## Search over biaxial strain in the (001) plane for a chosen strain normal to the plane of TaNbP2 (Pc)

The question for this entry: at which biaxial strain in the (001) plane does the strain normal to the plane of TaNbP2 (Pc) reach 1.0 %, within 0.2 %? We answer it with PBEsol calculations in GPAW. The setup allows runs at -2, -1, +1 and +2 % and at nothing in between.

The first run, at +1 %, gives -1.0 %. The current result is too low. It helps to recall that a crystal that is stretched in a plane usually gets thinner across it. Following that, we moved to -1 %, with a result of 1.0 %. That meets the target of 1.0 % within the tolerance, so no further runs are needed.